### On the strain along [110] under uniaxial stress required for a given band gap of K2SnCl6 (Fm-3m)

At what strain along [110] under uniaxial stress does the band gap of K2SnCl6 (Fm-3m) reach 2.303 eV, to within 0.004 eV? This question is addressed here by calculations with PBEsol+D3(BJ) in VASP 6.6.1. The geometries were not optimised in this step, having previously been relaxed with PBEsol. The set of settings at which calculations were possible is limited to -2.25, -1.5, -0.75 and 0 %.

Calculated at 0 %, the value is 2.357 eV. A value that is too high at an extreme setting leaves only one direction open. Accordingly, -1.5 % was examined next, and it gave 2.302 eV. This meets the target: at -1.5 %, the value is 2.302 eV.